## A crystal with a chosen band gap, picked from crystals that contain indium

Target: a band gap of 0.678 eV, within 0.090 eV. Candidates: 12 crystals that contain indium. Each is calculated in turn with LAK in VASP 6.6.1. The crystal structures come from an earlier relaxation with PBEsol. Known mean atomic mass for each candidate:

| candidate | structure | mean atomic mass (u) |
|---|---|---|
| Al4GaInN6 | P3m1 | 31.38 |
| AlIn2P3 | I-4m2 | 58.26 |
| InAuPd2 | P-3m1 | 131.16 |
| AlIn4Sb2As3 | C2 | 95.45 |
| CsInO2 | P6_3/mmc | 69.93 |
| In2AgAu | Pmma | 133.62 |
| AlGa2In2P5 | Cm | 55.09 |
| GaIn3P4 | R3m | 67.26 |
| CuInS2 | Ama2 | 60.62 |
| InSbTe2Se | Imm2 | 114.15 |
| GaInSb2 | Pmmn | 107.02 |
| InWO3 | cubic perovskite | 69.33 |

For crystals that contain indium, earlier results indicate that the band gap is mostly smaller where the mean atomic mass is higher. The search uses this to decide which candidate to try.

The search starts with InWO3. The result is 0.000 eV. Below the target. A lower mean atomic mass is needed, so AlGa2In2P5 comes next, with 55.09 u. Its result is 2.153 eV. Linear estimate: a mean atomic mass of about 64.85 u. Nearest remaining candidate: GaIn3P4, with 67.26 u. Result: 1.384 eV. The search ended without a match after three runs. The results so far and the search rule place the wanted mean atomic mass between 67.26 u and 69.33 u. None of the untried candidates falls in that range. The closest result was that of InWO3, with 0.000 eV.